## Determination of the strain along [110] under uniaxial stress at which GaInSb2 (P4/mmm) attains a specified density

The task is to find the strain along [110] under uniaxial stress at which GaInSb2 (P4/mmm) has a density of 7.00 g/cm³, to within 0.01 g/cm³. The answer is sought through LDA calculations in SIESTA 5.4.2. Calculations are available at the following settings only: 0, +1, +2 and +3 %.

The initial run is made at +3 % and gives 6.90 g/cm³. It is known that stretching a crystal usually lowers its density. With the current value too low, the appropriate next setting is therefore +2 %, giving 6.95 g/cm³.

Linear estimation from the last two runs suggests +1.0 %. Taking the nearest available setting, +1 %, one obtains 6.99 g/cm³. This falls within the tolerance of the target, so the search ends.